This section determines the biaxial strain in the (010) plane at which the strain normal to the plane of W3MoO12 (Pmm2) reaches -0.75 %, within 0.08 %. The question is answered by calculations with r2SCAN in VASP. Calculations can be performed only at the following settings: -1, -0.5, +0.5 and +1 %.

The starting point is -1 %, which gives 0.82 %. The result so far is too high. The relation that a crystal that is stretched in a plane usually gets thinner across it determines the side on which the search continues, and the calculation at +0.5 % yields -0.40 %.

A straight line through the last two runs reaches the target at about +0.93 %. The nearest available setting is +1 %, which gives -0.78 %. This value lies within the tolerance, and the search concludes.